For WSeS (single layer), we look for the biaxial strain in its plane that brings the band gap to 2.34 eV, to within 0.03 eV, using HSE06 calculations in VASP 6.6.1. Structure relaxation was done separately, with PBE, ahead of the calculations reported here. Runs can be done only at -1, 0, +1 and +2 %, and at no other settings.

We start at 0 %, which gives 2.17 eV. That is below the target, and a single run does not show which way to move, so a second run is made at +2 %. It gives 1.79 eV. Drawing a straight line through the last two results puts the target near -0.9 %. We run the nearest available setting, -1 %, and get 2.32 eV. That is within tolerance of the target, so the search stops here after three runs.